Finding the pressure that gives Ni4Si3Ge (P2_1) a wanted lattice parameter a

The task in this entry is to find the pressure at which the lattice parameter a of Ni4Si3Ge (P2_1) comes to 5.170 Å, with a tolerance of 0.003 Å. I use PBEsol in VASP 6.6.1. For this question I am restricted to runs at 0, 2, 4, 6 and 8 GPa.

Beginning with 2 GPa, I get 5.187 Å.

So far the result is too high. It is known that pressure usually shortens the lattice parameters. This points me to 6 GPa, and that run gives 5.155 Å.

From the last two runs, a straight line points to about 4.1 GPa. At 4 GPa, the nearest available setting, the result is 5.170 Å.

This is within the tolerance, so I stop here.